Solving for biaxial strain in the (010) plane at a prescribed volume per atom of LaGaO3 (Imma)

The biaxial strain in the (010) plane is sought at which the volume per atom of LaGaO3 (Imma) comes to 11.67 Å³, within 0.02 Å³. The volume per atom is calculated with PET-MAD-S 1.6 in UPET. Only the settings -0.75, 0, +0.75 and +1.5 % are available for calculation.

Starting at 0 %: 11.76 Å³. Result so far: too high. Known relation: stretching a crystal usually gives it more volume. Next setting accordingly: -0.75 %. Value: 11.67 Å³. That meets the target: -0.75 %, with 11.67 Å³, after two runs.